Calculations in MACE with MACE-MPA-0 give the elastic constant C44 of one candidate at a time. The search covers 14 crystals of space group P4/mmm. The target is 62.70 GPa, within 4.00 GPa. From earlier calculations, we already have the volume per atom for each candidate:

```
candidate  volume per atom (Å³)
Mn4Zn3Au                   14.6
AuPd2Sn                    17.6
SrAl2PbO6                  11.3
V2MnCo                     12.0
CuPbS2                     20.9
Fe2NiRu                    12.3
Na6IClO2                   20.7
Al2Ni3Cu                   11.8
CuPbTe2                    29.0
HfIr                       17.4
BaHf2SnO6                  14.6
Ba2ZrTaO6                  14.8
Sr2AlBiO6                  13.5
HfTiC2                     11.6
```

The choice is guided by earlier results. In crystals of space group P4/mmm, a larger volume per atom mostly comes with a lower elastic constant C44.

1. We start with CuPbTe2. The result is 10.51 GPa.
2. Too low. We move to a smaller volume per atom and pick CuPbS2 (20.9 Å³). The result is 22.68 GPa.
3. The value is below the target. Next is HfIr, with a smaller volume per atom of 17.4 Å³. It gives 64.91 GPa.

This is within the tolerance. It is the crystal we were looking for.